Among 10 films with (100) faces, I search for an ionisation energy of 5.471 eV within 0.100 eV, using PBE0@PBE in GPAW 26.7.0 for one candidate after another. All structures come from an earlier relaxation with PBEsol.

From earlier calculations, I already have the band gap for every candidate:

| candidate | crystal structure | film | band gap (eV) |
|---|---|---|---|
| SiGeN2O(100) | – | 10 Å, N at the surface | 5.14 |
| LiSbBr2F2(100) | Pmn2_1 | 7.8 Å | 4.86 |
| SnSiO4(100) | Pmn2_1 | 5.9 Å | 3.86 |
| AlNO4(100) | P2_1 | 7.8 Å | 5.02 |
| Y3P3S2O10(100) | – | 10 Å, S at the surface | 4.80 |
| Zr3S2O4(100) | – | 8 Å, S at the surface | 3.23 |
| ZnCd2S3(100) | C2 | 18.0 Å | 3.32 |
| Ga3In2As5(100) | C2 | 18.5 Å | 2.01 |
| Li3PS4(100) | I-42m | 5.5 Å | 4.61 |
| ZnGeN2(100) | Pna2_1 | 13.6 Å | 3.14 |

Earlier results for films with (100) faces show that those with a larger band gap mostly have a higher ionisation energy. I used this to choose among the candidates. My first calculation is for Li3PS4(100) and gives 6.810 eV. To bring the value down, I pick ZnCd2S3(100), with a smaller band gap (3.32 eV), and get 7.102 eV. The result for ZnCd2S3(100) moved away from the target, against the rule of thumb, so the band gap is not all that counts. I continue the search. To bring the value down, I pick Ga3In2As5(100), with a smaller band gap (2.01 eV), and get 5.408 eV. It matches the target of 5.471 eV, so the search ends with this crystal.